The question here is which of 9 crystals that contain silver reaches a band gap of 0.256 eV, give or take 0.050 eV. We calculated the band gap one candidate at a time, using MS2 in GPAW. The geometries were relaxed first, using r2SCAN, and then kept fixed for these calculations.

We already have the mean atomic mass for all candidates. It is given in the following table.

| candidate | mean atomic mass (u) |
|---|---|
| InAgSe2 (I-42d) | 95.2 |
| InAg2 (P6_3/mmc) | 110.2 |
| CuAgHgSnSe4 (I-4) | 100.8 |
| AgAuBi8 (C222) | 197.7 |
| AlGaAg2Te4 (I-4) | 102.9 |
| AlGaAg2Se4 (I-4) | 78.5 |
| K5AgSe3 (P-62m) | 60.0 |
| AlInAg2Te4 (I-4) | 108.5 |
| InAg (P4/mmm) | 111.3 |

Among crystals that contain silver, earlier results show that a smaller band gap is mostly found where the mean atomic mass is higher. This guided our choice. We started with AgAuBi8, which gives 0.000 eV. The result is too low. InAg, with a mean atomic mass of 111.3 u, is a candidate with a lower mean atomic mass, and it gives 0.000 eV. The value is below the target, so we picked InAgSe2, which has a lower mean atomic mass (95.2 u). Its result is 0.238 eV. So this is the crystal we were looking for.